# Crystals that contain zirconium with a desired c-axis Drude plasma energy

Using VASP 6.6.1 with PBE+D3(BJ), we screen 8 crystals that contain zirconium one by one for a c-axis Drude plasma energy of 0.696 eV within 0.030 eV.

Previously calculated volumes per atom of the candidates are given below.

\begin{tabular}{lrr}
\hline
candidate & structure & volume per atom (Å³) \\
\hline
ZrNbSe4 & P-3m1 & 22.337 \\
ZrTaSe4 & P-3m1 & 22.827 \\
ZrTe2 & CdI2 type & 28.359 \\
ZrMoTeS3 & P3m1 & 20.409 \\
ZrPtSe4 & P-3m1 & 22.245 \\
Zr2Te2SeS & P3m1 & 25.943 \\
ZrF & R-3m & 16.573 \\
ZrTeSe & P3m1 & 26.461 \\
\hline
\end{tabular}

Earlier results show that crystals that contain zirconium with a larger volume per atom mostly have a higher c-axis Drude plasma energy. The selection follows this trend. We start with ZrPtSe4, whose c-axis Drude plasma energy comes out as 1.371 eV. Too high. A smaller volume per atom is needed, so ZrF (volume per atom 16.573 Å³) is calculated, giving 0.688 eV. This crystal fulfils the requirement, and the search is complete after two runs.